Screening crystals that contain tellurium by effective electron mass

The question is which of 13 crystals that contain tellurium reaches an effective electron mass of 0.191 mₑ, within 0.010 mₑ. I compute the candidates one by one with GLLB-SC in GPAW. I used structures that had been relaxed beforehand with r2SCAN.

The table gives the minimum direct gap of each candidate, taken from earlier calculations.

```
candidate    structure  minimum direct gap (eV)
Zn4TeSeS2         P3m1                    0.841
SrMgTe2           R-3m                    3.877
Zn5SnTe6          P3m1                    1.538
Rb5AgTe3         P-62m                    3.651
ZnCd3Te4          P3m1                    1.292
Sn2TeS3             C2                    2.812
Mg2Pb2Te3Se       Fmm2                    2.152
ZnCd3Te2Se2       P3m1                    0.819
GaAgTe2          I-42d                    0.805
Ga2PbTe4          Cccm                    1.502
CdPbTe2           P3m1                    2.071
Mg8TeSe3S4        P3m1                    3.054
Ge2TeS              Cm                    0.942
```

For crystals that contain tellurium, a larger minimum direct gap has mostly gone with a larger effective electron mass in earlier results, and this guided my choice.

My first calculation is for Ga2PbTe4 and gives 0.295 mₑ. Too high, so next comes Zn4TeSeS2 with a smaller minimum direct gap of 0.841 eV, giving 0.159 mₑ. A straight line through the last two results puts the target at a minimum direct gap of about 0.997 eV. Of the remaining candidates, Ge2TeS comes nearest (0.942 eV), and it gives 0.242 mₑ. The search ends here with no match. Judging by what I have computed and by the rule I followed, the minimum direct gap should lie between 0.841 eV and 0.942 eV. Among the candidates I have not yet tried, none lies there. Of all the crystals I did compute, Zn4TeSeS2 came closest, with 0.159 mₑ.